# Tuning the in-plane stress of AlGa4InP6 (R3) by biaxial strain in the (0001) plane

The question is at which biaxial strain in the (0001) plane the in-plane stress of AlGa4InP6 (R3) reaches -4.3 GPa, within 0.4 GPa. Calculations with r2SCAN+D3(BJ) in the unnamed plane-wave code answer it. Runs are available only at -2, -1, +1 and +2 %.

Starting at -1 %, the calculation gives -2.1 GPa.

The last result was too high. The next setting was chosen on the side indicated by a known effect. That effect is that more stretching needs more tensile stress. With -2 %, the value is -4.3 GPa. The target of -4.3 GPa is reached within the tolerance. The search ends here after two runs.